The target is a minimum direct gap of 2.95 eV for SnO2 (rutile), with a tolerance of 0.02 eV. The biaxial strain in the (001) plane is varied, and each setting is calculated with HSE06@PBE in GPAW. The structures used here were relaxed with r2SCAN before these calculations were made. Only the values -1.6, -0.8, 0, +0.8 and +1.6 % can be sampled in the calculations.

We start at 0 %. The result is 2.85 eV. Too low so far. To find the direction, a second run is made at +1.6 %, giving 2.68 eV. The last two runs, joined by a straight line, point to about -0.94 %. At -0.8 %, the nearest available setting, the result is 2.94 eV. This meets the target of 2.95 eV within the tolerance. The search ends.